The band gap of crystals of four elements and a search for a chosen value

Suppose we want a crystal with a band gap of 4.25 eV, give or take 0.20 eV, among 16 crystals of four elements. We calculate the band gap of the candidates one by one with HSE06, using VASP. Before these calculations, the structures had been relaxed with another method, PBEsol. The mean atomic mass is already known for every candidate and is listed in the table below.

| candidate | structure | mean atomic mass (u) |
|---|---|---|
| Al2Ga3InAs6 | P31m | 68.96 |
| AlIn2Sb2As | I-4m2 | 95.84 |
| YZnGaO4 | R3m | 41.14 |
| YSc3B4O12 | R32 | 22.95 |
| Ba2ScNbO6 | Fm-3m | 50.85 |
| ZnAg2SnS4 | I-42m | 66.01 |
| Lu2YScO6 | R32 | 57.98 |
| LiInSn2O6 | Pmm2 | 45.52 |
| CaCdAsBr | P-6m2 | 76.83 |
| AlGaSbP | Cm | 62.36 |
| Al4FeHgSe8 | F-43m | 71.15 |
| GaFeBi2O6 | R3 | 63.95 |
| Cs2HgTeS | Pmc2_1 | 125.21 |
| Ga3AsPN | P3m1 | 54.85 |
| SrCaTi2O6 | I-42m | 31.94 |
| HfTiPb2O6 | Imm2 | 73.68 |

A useful guide here comes from earlier results for crystals of four elements. In these, a higher mean atomic mass is mostly found together with a smaller band gap, and we chose candidates accordingly.

1. We begin the search with GaFeBi2O6 and obtain a band gap of 3.19 eV.
2. That lies below the target, so we move to Ba2ScNbO6, which has a lower mean atomic mass of 50.85 u. The calculation gives 4.22 eV.

That matches the target of 4.25 eV, and so this crystal is the one sought. The search took two runs in total.